Calculations with UPET at the PET-MAD-S 1.6 level are used to find the biaxial strain in the (0001) plane at which TaW2Mo3C6 (P3m1) has a density of 11.53 g/cm³ ± 0.02 g/cm³. The data set contains runs at -0.75, 0, +0.75 and +1.5 % and at no other settings.

Starting value: 11.81 g/cm³ at 0 %. Value so far: too high. Physically, stretching a crystal usually lowers its density. The search therefore moves to +1.5 %, with the result 11.53 g/cm³. That lies within the tolerance, so no further runs are made.